The search is for one of 9 crystals that contain zinc with a minimum direct gap of 1.727 eV, give or take 0.050 eV. Each candidate is calculated in turn with WC in FLEUR. Before these calculations, the structures had been relaxed with r2SCAN. The mean atomic mass of every candidate is already known:

```
candidate   structure  mean atomic mass (u)
Sr2ZnP2        I4/mmm                  60.5
ZnCd3Se2S2       P3m1                  78.1
ZnMoN2       P6_3/mmc                  47.3
MgZn3S4         P-43m                  43.6
Zn5SeS4         I-4m2                  53.4
MgZnO2           P3m1                  30.4
MgZn2O3          P3m1                  33.8
Na2Zn2O3       P2_1/c                  32.1
Mg6ZnCdO8        P2/m                  28.2
```

The choice is guided by a pattern seen earlier in crystals that contain zinc. Those whose mean atomic mass is higher mostly have a smaller minimum direct gap.

Our first calculation, for Mg6ZnCdO8, gives 2.752 eV. The result is above the target, so we turn to a crystal with a higher mean atomic mass, namely Zn5SeS4 (53.4 u), which gives 1.717 eV. With this result, the search is over: this is the crystal we wanted, found after two runs.